## Finding the biaxial strain in the (0001) plane that gives K4ZnAs2 (R-3m) a chosen band gap

At which biaxial strain in the (0001) plane does the band gap of K4ZnAs2 (R-3m) reach 1.35 eV, within 0.01 eV? We answer this with calculations using HSE06@PBE in GPAW. The crystal structures were relaxed beforehand with a different method, PBEsol. The available settings are -1, 0, +1 and +2 %. Values between them cannot be run.

Starting at +2 %, the calculation gives 1.31 eV. The result of the first run, made at the edge of the range of settings, was below the target. This leaves settings on one side only. Of these, 0 % is run next, with the result 1.39 eV. A straight line through the last two runs reaches the target at about +1.0 %. The nearest available setting is +1 %, and it gives 1.35 eV. No further runs are needed, because this value is within the tolerance. In total, the search took three runs.